Among 12 films that contain sulfur, one is wanted with an electron affinity of 3.822 eV, give or take 0.050 eV. The electron affinity comes from PBE calculations in VASP, run for one candidate at a time. For each candidate, the band gap is known from earlier calculations:

<table>
<tr><th>candidate</th><th>crystal structure</th><th>film</th><th>band gap (eV)</th></tr>
<tr><td>Li4SiGeS6(010)</td><td>Cm</td><td>11.8 Å</td><td>2.42</td></tr>
<tr><td>MgZnCd2S2O2(110)</td><td>Amm2</td><td>7.0 Å</td><td>1.47</td></tr>
<tr><td>CuBS2(110)</td><td>I-42d</td><td>5.3 Å</td><td>1.19</td></tr>
<tr><td>Cu2GeS3(010)</td><td>Cc</td><td>11.3 Å</td><td>0.39</td></tr>
<tr><td>Pb6SeS5(10-10)</td><td>P-3m1</td><td>11.1 Å</td><td>0.87</td></tr>
<tr><td>SnPbTeS(11-20)</td><td>R3m</td><td>4.4 Å</td><td>1.28</td></tr>
<tr><td>Zn2Cd2Hg2Te3S3(010)</td><td>–</td><td>9 Å, S at the surface</td><td>0.64</td></tr>
<tr><td>BaS2(010)</td><td>C2/c</td><td>9.6 Å</td><td>1.74</td></tr>
<tr><td>Al2CS(11-20)</td><td>R3m</td><td>10.4 Å</td><td>0.94</td></tr>
<tr><td>GaCuS2(11-20)</td><td>P3m1</td><td>7.6 Å</td><td>0.84</td></tr>
<tr><td>Cd2TeS(11-20)</td><td>–</td><td>8 Å, Te at the surface</td><td>1.83</td></tr>
<tr><td>MgS(10-10)</td><td>P6_3mc</td><td>10.5 Å</td><td>0.34</td></tr>
</table>

In earlier results for films that contain sulfur, the ones with a larger band gap mostly had a smaller electron affinity. This serves as a guide for the search.

The first candidate is Zn2Cd2Hg2Te3S3(010), and its electron affinity comes out as 4.801 eV.

Too high. Moving to a larger band gap, the next choice is Cd2TeS(11-20) (1.83 eV), which yields 3.855 eV.

So this is the crystal in question, and the search stops after two runs.